### Biaxial strain in the (001) plane needed for a chosen volume per atom in GaInN2 (P-4m2)

The aim here is to find the biaxial strain in the (001) plane at which GaInN2 (P-4m2) has a volume per atom of 13.71 Å³, give or take 0.02 Å³. Each run uses SevenNet-0 in SevenNet. Runs can be done only at -3, -2, -1 and 0 %, and at no other settings.

At 0 %, the first result is 13.84 Å³. So far the result is too high, and stretching a crystal usually gives it more volume. That points to -2 %, and the run there gives 13.58 Å³. Drawing a straight line through the last two results puts the target near -1.0 %. We run the nearest available setting, -1 %, and get 13.71 Å³. That falls within tolerance, which finishes the search in three runs.

The table that follows gathers the runs described above, listed in the order they were made.

```
strain (%)  volume per atom (Å³)
0                          13.84
-2                         13.58
-1                         13.71
```